Using PBE+D3(BJ) in GPAW 26.7.0, we search for the biaxial strain in the (100) plane that gives ZrHf3Se2S6 (Cm) a minimum direct gap of 0.72 eV, within 0.03 eV. The choice is limited to -1.2, 0, +1.2 and +2.4 %, because runs were possible only at these settings.

At 0 %, the first calculation gives 0.42 eV. This is too low, and one run does not show which way to go, so a second run is made at +2.4 %. It gives 0.73 eV. The target is reached at +2.4 %, where the value is 0.73 eV. The search took two runs.